# A crystal with the wanted effective hole mass among crystals of three elements

To find which of 13 crystals of three elements reaches an effective hole mass of 1.4 mₑ (within 0.1 mₑ), I calculated candidates one after the other using LDA (VWN) in FLEUR MaX-R8.1. The crystal structures were relaxed with PBEsol before these calculations.

The table below collects the minimum direct gap of the candidates from earlier calculations.

| candidate | minimum direct gap (eV) |
|---|---|
| YInN2 (R-3m) | 1.9 |
| KAuS (Cmcm) | 2.1 |
| MgTiO3 (R3m) | 3.1 |
| HfPtGe (half-Heusler) | 1.2 |
| LiZnP (half-Heusler) | 1.5 |
| ScInN2 (R3m) | 1.4 |
| CsGeBr3 (cubic perovskite) | 0.4 |
| Al2AsP (R3m) | 2.1 |
| LuYO3 (P3m1) | 4.2 |
| LaNiSb (half-Heusler) | 0.8 |
| Al3SbAs2 (P3m1) | 0.6 |
| PbTiO3 (cubic perovskite) | 1.6 |
| HfSi5N8 (F-43m) | 3.3 |

The guide here was a trend from earlier results for crystals of three elements, in which a larger minimum direct gap mostly comes with a larger effective hole mass.

The first candidate was Al3SbAs2, and its effective hole mass came out as 0.2 mₑ.

Since the result was too low, I moved to a crystal with a larger minimum direct gap, HfSi5N8 (3.3 eV), and got 1.4 mₑ.

This one fits, and the search ended after two runs.